The task is to pick, from 9 crystals of four elements, one with an elastic constant C33 of 67 GPa, allowing 7 GPa either way. The elastic constant C33 of each candidate is calculated with MACE-MPA-0 in MACE, one at a time.

We begin with what earlier calculations tell us: the volume per atom of every candidate, shown in the table below.

| candidate | structure | volume per atom (Å³) |
|---|---|---|
| NbVSiC | P4/mmm | 12.61 |
| NbWSiC | R3m | 13.40 |
| In3AgP2Se2 | P-4m2 | 27.83 |
| LiYSeO | P3m1 | 19.25 |
| Li2NbCr3O8 | R-3m | 11.04 |
| LaGdGe2Sn2 | I-4m2 | 26.53 |
| LiLaCu4Ge4 | P4mm | 17.79 |
| Ga2InAsP2 | P3m1 | 23.77 |
| Ba2HfTiO6 | P4/mmm | 14.02 |

Earlier results for crystals of four elements show that those with a larger volume per atom mostly have a lower elastic constant C33. We used this to guide our choice of candidates.

We begin the search with Li2NbCr3O8 and obtain an elastic constant C33 of 196 GPa.

Since we are above the target, we look for a larger volume per atom. For LiYSeO it is 19.25 Å³, and the result is 204 GPa.

The result for LiYSeO does not fit the rule of thumb, since it lies further from the target than before. More than the volume per atom must play a part, so we keep searching. Since we are above the target, we look for a larger volume per atom. For In3AgP2Se2 it is 27.83 Å³, and the result is 67 GPa.

This crystal is therefore the one we set out to find, with 67 GPa as the target, and no further candidates needed checking.